This run series determines the biaxial strain in the (110) plane at which the density of MnFeNi6 (P4/mmm) reaches 8.71 g/cm³, within 0.01 g/cm³. Each run is a PET-OMat-S calculation in UPET. The available settings are limited to -2.25, -1.5, -0.75 and 0 %.

At 0 %, the first run gives 8.62 g/cm³. The current value is too low. It is known that stretching a crystal usually lowers its density. The search therefore moves to -1.5 %, which gives 8.81 g/cm³. The last two results define a straight line. This line meets the target at about -0.71 %. The next run uses the nearest setting, -0.75 %, and gives 8.71 g/cm³. The target of 8.71 g/cm³ is reached within the tolerance. The search stops after three runs.